**Which biaxial strain in the (001) plane gives VPtSiGe (Pm) the wanted mean nearest-neighbour distance**

I looked for the biaxial strain in the (001) plane at which the mean nearest-neighbour distance of VPtSiGe (Pm) comes to 2.476 Å, within 0.002 Å, using PET-OMat-S in UPET 0.3.1. Settings other than -3, -1.5, 0, +1.5 and +3 % cannot be run.

At 0 %, the first run gives 2.487 Å.

The value so far is too high. Since stretching a crystal usually moves its atoms apart, the next run was −3 %, which gave 2.464 Å.

The last two runs give a linear estimate of about −1.4 %. The next run is at −1.5 %, the nearest setting, and gives 2.475 Å.

That is close enough to 2.476 Å, so no further runs are needed.